# Which strain along [0001] under uniaxial stress brings BaTiO3 (P6_3/mmc) to the target mean nearest-neighbour distance?

Here we search for the strain along [0001] under uniaxial stress at which the mean nearest-neighbour distance of BaTiO3 (P6_3/mmc) equals 2.1154 Å to within 0.0010 Å, using rigid-ion Morse in LAMMPS 22 Jul 2025. Calculations are only available at the following settings: -2, -1, 0, +1 and +2 %.

At 0 %, the first run gives 2.1253 Å. So far the result is too high. We know that stretching a crystal usually moves its atoms apart, and that points the search toward −1 %. The run with −1 % gave 2.1204 Å.

From a straight line through the two latest points, the target should lie near −2.0 %. At −2 %, the nearest available setting, we get 2.1149 Å. This meets the target of 2.1154 Å within the tolerance, so no further runs are needed.